Biaxial strain in the (001) plane and the strain normal to the plane of TiBr4 (C2/c)

Problem: determine the biaxial strain in the (001) plane that gives TiBr4 (C2/c) a strain normal to the plane of 0.44 % ± 0.09 %. Method: PBE+D3(BJ), as run in VASP 6.6.1. The admissible settings are -2.4, -1.2, +1.2 and +2.4 %, and no values between them are computed.

The first run, at +1.2 %, gives -0.41 %. The value so far is too low. Since a crystal that is stretched in a plane usually gets thinner across it, the next setting is -1.2 %, which gives 0.48 %. The target is reached within the tolerance after two runs, and the search ends here. By interpolation, 0.44 % itself corresponds to about -1.09 %.